Among 13 crystals that contain niobium, we seek one with a minimum direct gap of 2.18 eV within 0.07 eV. The minimum direct gap is calculated for one candidate at a time with LDA in GPAW. The crystal structures entering these calculations had been optimized with PBE. The candidates and their known mean atomic mass are listed as follows.

| candidate | structure | mean atomic mass (u) |
|---|---|---|
| YNbSi2O8 | I-4m2 | 30.5 |
| YNbO4 | P2/c | 41.0 |
| Li2NbOF5 | P3_1 | 24.2 |
| NbAlO4 | P-4m2 | 30.6 |
| Li2TaNbO6 | P4/m | 38.4 |
| TaNbO5 | P2/m | 50.6 |
| Ba2NbBiO6 | Amm2 | 67.3 |
| Y4NbBi2SbO14 | C2/m | 55.1 |
| LuNbO4 | Cmmm | 55.3 |
| TaNbO5 | Pm | 50.6 |
| Nb2O5 | Pbam | 38.0 |
| Sr2NbInO6 | Fm-3m | 47.9 |
| YNbO4 | Imm2 | 41.0 |

Within crystals that contain niobium, a higher mean atomic mass has mostly been found together with a smaller minimum direct gap in previous results, and this observation informs which candidate is examined next. We begin with Sr2NbInO6, for which the minimum direct gap comes out as 3.61 eV. The result being too high, the search proceeds to LuNbO4, whose mean atomic mass of 55.3 u is higher. It returns 2.24 eV. Its result meets the target of 2.18 eV, so this is the crystal that was looked for.